Biaxial strain in the (0001) plane as a control on the mean nearest-neighbour distance of WMoSe4 (P-6m2)

Using PET-OMAD-S+D3(BJ) in UPET, we look for the biaxial strain in the (0001) plane that brings the mean nearest-neighbour distance of WMoSe4 (P-6m2) to 2.5139 Å, within 0.0010 Å. The answer has to come from a fixed set of settings, because runs are possible only at -1.2, 0, +1.2 and +2.4 %.

We start with 0 % and obtain 2.5059 Å. So far the result is too low. We know that stretching a crystal usually moves its atoms apart. This points us to +1.2 %, and the run there gives 2.5136 Å. That value lies close enough to the target, 2.5139 Å, and we stop after two runs.